Target: a mean nearest-neighbour distance of 1.5356 Å, within 0.0400 Å. Candidates: 13 crystals of space group Pmm2. Method: r2SCAN+rVV10 in VASP, one crystal per run. The candidates and their known mean atomic mass are listed below.

| candidate | mean atomic mass (u) |
|---|---|
| Sc2AlInN4 | 36.0 |
| AlB3Sb4 | 68.3 |
| LaNbPb2O6 | 74.2 |
| MgGe5O6 | 40.3 |
| InBN2 | 38.4 |
| Ag3Sb | 111.3 |
| FeCoPCl | 45.3 |
| GaInAsP | 72.6 |
| Al3Ir | 68.3 |
| TiTaSn2O6 | 56.2 |
| VWMo2S8 | 56.9 |
| InBPN | 42.7 |
| GaBN2 | 27.1 |

Among crystals of space group Pmm2, a higher mean atomic mass has mostly gone with a larger mean nearest-neighbour distance in earlier results, and this guides which candidate to try next.

Starting with VWMo2S8, we obtain 2.3820 Å.

That is above the target, so the next candidate should have a lower mean atomic mass: GaBN2, whose mean atomic mass is 27.1 u. It gives 1.5411 Å.

That result is within the tolerance, so this crystal is the one sought.